### Which of the crystals that contain iodine has the wanted formation energy

PBEsol calculations in VASP are used to find, among 12 crystals that contain iodine, one with a formation energy of -0.57 eV/atom. A result within 0.05 eV/atom counts as a match. Candidates are calculated one by one.

The table lists the mean nearest-neighbour distance of each candidate, taken from earlier calculations.

```
candidate,mean nearest-neighbour distance (Å)
Cs4ICl3 (Im-3m),3.65
Cs2NaInI6 (P4/mmm),3.13
LaSc2S4I (P4/mmm),2.58
Cd2Bi2S4IBr (Cm),2.65
CsSnI2Br (Imma),3.22
InIO3 (P6_3),2.21
La2Cu2I (P-6m2),2.87
CsNaPb2I6 (P4/mmm),3.37
Zn2AsI (P-6m2),2.69
SrCaSbI (Pmmm),3.17
Cs2SeI3Br3 (R3m),2.95
SrCaPI (P4/mmm),3.06
```

Earlier data on crystals that contain iodine link the mean nearest-neighbour distance to the formation energy. A larger mean nearest-neighbour distance there mostly means a lower formation energy. This directs the search. The search starts with SrCaSbI. The result is -1.29 eV/atom. The result is below the target. The next candidate should have a smaller mean nearest-neighbour distance. Cd2Bi2S4IBr, at 2.65 Å, gives -0.59 eV/atom. The crystal meets the target. No further candidates are needed.